A search through crystals with the wurtzite structure for a given effective hole mass

We search 9 crystals with the wurtzite structure for an effective hole mass of 0.456 mₑ, within 0.007 mₑ. Each candidate needs its own calculation. These use GLLB-SC in GPAW. These calculations start from structures relaxed with PBEsol. The table below lists the band gap of each candidate from earlier calculations.

\begin{tabular}{lr}
\hline
candidate & band gap (eV) \\
\hline
CdS & 2.487 \\
ZnS & 3.851 \\
LiI & 7.351 \\
InP & 1.571 \\
ZnSe & 2.413 \\
GaN & 3.215 \\
AlAs & 2.941 \\
BeTe & 3.346 \\
GaP & 2.272 \\
\hline
\end{tabular}

Earlier data on crystals with the wurtzite structure help here. In these, the effective hole mass is mostly larger where the band gap is larger. This tells us which candidate to try. The first calculation is for CdS. It gives 0.419 mₑ. We are below the target. Next is AlAs, with a larger band gap of 2.941 eV. Its result is 0.319 mₑ. AlAs did not behave as the rule of thumb predicts. Its result moved away from the target. The band gap is only a rough guide. We go on. We are below the target. Next is BeTe, with a larger band gap of 3.346 eV. Its result is 0.374 mₑ. A linear estimate from the last two results points to a band gap near 3.950 eV. The closest remaining candidate is ZnS (3.851 eV). The result is 0.456 mₑ. The value agrees with 0.456 mₑ within the tolerance. So this crystal is the one we wanted.